ZnCdSeS (P3m1): matching a target maximum zone-centre phonon frequency without LO shift by varying the pressure

We searched for the pressure that gave ZnCdSeS (P3m1) a maximum zone-centre phonon frequency without LO shift of 328.9 cm⁻¹, within 1.0 cm⁻¹. The calculations used PET-OMAD-S in UPET 0.3.1. Runs were possible only at 0, 1, 2 and 4 GPa.

A first run at 0 GPa came out at 317.0 cm⁻¹.

The first run sat at the edge of the available settings, and its value came out too low. That left one side to search. 1 GPa came next and gave 323.2 cm⁻¹.

A linear estimate put the target at about 1.9 GPa. The next run used 2 GPa, the nearest setting. Result: 329.3 cm⁻¹.

This was within the tolerance. The search stopped.

The table shows each run in turn, from the first to the last.

| pressure (GPa) | max. phonon at Γ, no LO shift (cm⁻¹) |
|---|---|
| 0 | 317.0 |
| 1 | 323.2 |
| 2 | 329.3 |